Worked exercise: screening sulfur-doped crystals for a given substitution energy

The target was a substitution energy of 4.10 eV, with a tolerance of 0.20 eV, and the candidates were 11 sulfur-doped crystals. Each run used SevenNet-0 in SevenNet 0.13.0 and covered a single candidate. Earlier calculations had given the change in volume per atom for every candidate. These values are collected in the following table.

```
candidate,crystal structure,defect,change in volume (%)
InSb,wurtzite,"S-doped, cell of 36 atoms",-1.127
GaAgSe2,I-42d,"S-doped, cell of 32 atoms",-0.961
Al2PN,C222,"S-doped, +0.8% biaxial strain in the (110) plane, cell of 32 atoms",-0.253
PbF2,R-3m,"S-doped, −3% biaxial strain in the (111) plane, cell of 24 atoms",5.302
YSc2AlN4,Pmmm,"S-doped, cell of 32 atoms",2.985
Cd2TeSe,P3m1,"S-doped, cell of 36 atoms",-0.721
ZrHf3N4,Pm-3m,"S-doped, cell of 32 atoms",2.637
Y3SnC,Pm-3m,"S-doped, cell of 35 atoms",2.617
Ge5SnN8,R-3m,"S-doped, cell of 28 atoms",5.485
BaGeB2O6,R-3,"S-doped, cell of 40 atoms",3.069
TiTaCN,R3m,"S-doped, cell of 28 atoms",2.463
```

Among sulfur-doped crystals, earlier results showed that the substitution energy was mostly higher where the change in volume per atom was larger. The search followed this trend.

The first candidate was S-doped ZrHf3N4, whose substitution energy came out as 2.24 eV. The last value fell short of the target, so S-doped PbF2, with its larger change in volume per atom of 5.302 %, was calculated next, giving 4.31 eV. The last value exceeded the target, so S-doped BaGeB2O6, with its smaller change in volume per atom of 3.069 %, was calculated next, giving 3.98 eV. This crystal met the target within the tolerance, and the search ended after three runs.